**Search over pressure for a chosen lattice parameter c of ScAl2Ga3N6 (P3m1)**

PBE calculations in VASP are used to find the pressure at which ScAl2Ga3N6 (P3m1) has a lattice parameter c of 15.679 Å, to within 0.010 Å. Only the settings 0, 2, 4 and 8 GPa are open for runs.

First run at 0 GPa: 15.744 Å.

The last result is too high, and pressure usually shortens the lattice parameters. The next run therefore uses 2 GPa and gives 15.683 Å. This is within the tolerance, so the search ends.